The target is a minimum direct gap of 3.4 eV, with a tolerance of 0.2 eV. The candidates are 12 crystals that contain oxygen. The minimum direct gap comes from HSE06@PBE calculations in GPAW 26.7.0, one crystal at a time. Structures were relaxed beforehand with PBEsol.

For all candidates, the mean atomic mass is known in advance. It is listed here.

| candidate | mean atomic mass (u) |
|---|---|
| BaSr2Hf3O9 (P-3m1) | 66.1 |
| Nb2Cd2O7 (Fd-3m) | 47.5 |
| GaIn3O6 (Pm) | 51.0 |
| BaHf2PbO6 (Amm2) | 79.8 |
| LiNbO3 (Amm2) | 29.6 |
| SrLa2SnO6 (P2_1/c) | 58.0 |
| SiO2 (P4_32_12) | 20.0 |
| Zn4Te3O (Cm) | 82.5 |
| Ba4As2O (I4/mmm) | 102.2 |
| Ta3SbO10 (P4mm) | 58.9 |
| NbGaO4 (I-4m2) | 37.8 |
| LaSb5O12 (R-3m) | 52.2 |

Earlier data on crystals that contain oxygen link the mean atomic mass to the minimum direct gap. A higher mean atomic mass there mostly means a smaller minimum direct gap. This directs the search. Starting with Nb2Cd2O7 gives 4.1 eV. This is too high. A crystal with a higher mean atomic mass is next: SrLa2SnO6, with 58.0 u. It gives 3.5 eV. This crystal is the one sought. The search ends.